The aim was to find the biaxial strain in the (0001) plane at which the volume per atom of Gd2O3 (P-3m1) reached 13.88 Å³, within 0.02 Å³. This was determined by calculations with PBEsol in VASP 6.6.1. The runs were restricted to the following settings: -1, 0, +1 and +2 %.

The search began at +2 %, where the calculation gave 14.09 Å³. +1 % was tried next and gave 13.99 Å³. It had been chosen because the value was too high and because stretching a crystal usually gives it more volume. A linear estimate from the last two runs gave about -0.1 %, and the calculation was therefore made at 0 %, the nearest setting, yielding 13.88 Å³. This lay within the tolerance, and no further settings were tried.